**Tuning the volume per atom of CaF2 (fluorite) by share of Ca replaced by Cd**

We looked for the share of Ca replaced by Cd at which CaF2 (fluorite) has a volume per atom of 13.90 Å³, to within 0.01 Å³, using PBE in the unnamed code. Calculations could be set up at 0, 25, 50, 75 and 100 % and at no other settings.

A first run was made at 50 % and gave 13.85 Å³. The value fell short of the target. To find the direction, we added a run at 75 % and obtained 13.79 Å³. The last two runs, joined by a straight line, pointed to about 29 %. The next run was at 25 %, the nearest available setting, and gave 13.91 Å³. This was within the tolerance, so the search ended after three runs.